For Sn2SeS3 (Cm), we look for the biaxial strain in the (100) plane that gives an in-plane stress of 1.0 GPa within 0.2 GPa. The in-plane stress is calculated with PBE+D3(BJ), using the unnamed code. Runs can be done at -1.5, -0.75, +0.75 and +1.5 %, and at no other setting.

The first setting tried is +1.5 %, which gives 1.9 GPa. The next run uses +0.75 % and gives 1.0 GPa. This choice follows from two facts: the value so far is too high, and more stretching needs more tensile stress. No further runs are needed, because this value is within the tolerance. In total, the search took two runs.